## Finding a crystal with a chosen electron affinity among films with (10-10) faces

Out of 12 films with (10-10) faces, we look for one with an electron affinity of 2.6 eV, within 0.1 eV, and compute the electron affinity one candidate at a time with PBE in Quantum ESPRESSO.

From earlier calculations we already have the band gap of each candidate, and we put them in a table.

| candidate | crystal structure | film | band gap (eV) |
|---|---|---|---|
| InP(10-10) | wurtzite | 7.3 Å | 1.17 |
| AlInSe3(10-10) | R32 | 3.9 Å | 1.32 |
| Ca2PbF6(10-10) | P-3m1 | 7.0 Å | 4.69 |
| SiC(10-10) | wurtzite | 16.1 Å, H-capped | 2.56 |
| BN(10-10) | wurtzite | 8.8 Å | 3.77 |
| Cd6Te5Se(10-10) | P31m | 13.9 Å | 1.21 |
| GeC(10-10) | wurtzite | 16.9 Å, H-capped | 2.50 |
| SiO2(10-10) | R32 | 4.6 Å | 3.68 |
| AlGa5N6(10-10) | P31m | 14.4 Å | 1.95 |
| Zn3Si2GeN6(10-10) | P31m | 9.4 Å | 0.73 |
| HgS(10-10) | P6_3mc | 7.4 Å | 0.49 |
| BP(10-10) | wurtzite | 16.6 Å | 0.47 |

Among films with (10-10) faces, a larger band gap mostly goes with a smaller electron affinity, judging by earlier results. That guides our choice here.

We begin with Ca2PbF6(10-10) and get 2.3 eV. Since we're below the target, we try BN(10-10), with its smaller band gap of 3.77 eV. It gives 2.6 eV. Here we find it: this is the crystal we are after.